Here the task is to find the share of In replaced by Al that brings the formation energy of ScInN2 (Cm) to -1.045 eV/atom, with a tolerance of 0.030 eV/atom. The runs are done with SevenNet-0 in SevenNet. Runs are possible at 0, 33.3, 66.7 and 100 %, and at no other settings.

I begin at 100 %, which gives -1.504 eV/atom. Since the first run sat at the edge of the range and fell short, I can only move in one direction. I take 33.3 % and obtain -1.027 eV/atom. This is near enough to -1.045 eV/atom, and the search is finished. For exactly -1.045 eV/atom, interpolation between the runs gives about 35.8 %.